Finding a wanted density of states near the Fermi level among crystals that contain silicon

One candidate at a time, rev-vdW-DF2 runs in Quantum ESPRESSO look for a crystal among 11 crystals that contain silicon with a density of states near the Fermi level of 0.161 states/eV per atom, within 0.020 states/eV per atom. The structures were relaxed beforehand with PBEsol, a different method.

Already known for all candidates is the mean atomic mass:

| candidate | structure | mean atomic mass (u) |
|---|---|---|
| SiSn3 | P3m1 | 96.1 |
| Ni2PdPtSi4 | Pm | 66.4 |
| SiGe2Sn | P3m1 | 73.0 |
| SiGe2Pb | P3m1 | 95.1 |
| NbV2WSi4 | Pmm2 | 61.4 |
| ZrSiGe2 | P3m1 | 66.1 |
| WSiGe | I4mm | 94.9 |
| ZrNbV2Si4 | Pmm2 | 49.8 |
| Si5Ge3Sn2 | R3m | 59.6 |
| ZrHfMoSi6 | P2 | 59.4 |
| ZrTiMoSi6 | P2 | 44.8 |

Since a higher mean atomic mass has mostly meant a lower density of states near the Fermi level for crystals that contain silicon in earlier results, the next candidate is picked by its mean atomic mass. SiSn3 comes first. Its density of states near the Fermi level is 0.098 states/eV per atom. The result is too low. Next comes WSiGe, whose mean atomic mass is lower (94.9 u). It gives 0.165 states/eV per atom. With this result the search has found its crystal, after two runs.